At which biaxial strain in the (110) plane does the density of IrMo3 (Pm-3n) come to 13.047 g/cm³, within 0.020 g/cm³? Calculations with r2SCAN in VASP are used to answer this. Only the settings -1.5, -0.75, 0, +0.75 and +1.5 % were available for the runs.

The first run, at +1.5 %, gives 12.757 g/cm³. The value so far is too low. Since stretching a crystal usually lowers its density, the next setting is 0 %, which gives 12.956 g/cm³.

According to a straight line through the two latest runs, the target should be met near -0.69 %. The nearest setting, -0.75 %, gives 13.052 g/cm³. Here the target of 13.047 g/cm³ is met within the tolerance, after three runs in total.

Below, the runs are collected in the order in which they were performed.

\begin{tabular}{lr}
\hline
strain (\%) & density (g/cm³) \\
\hline
1.5 & 12.757 \\
0 & 12.956 \\
-0.75 & 13.052 \\
\hline
\end{tabular}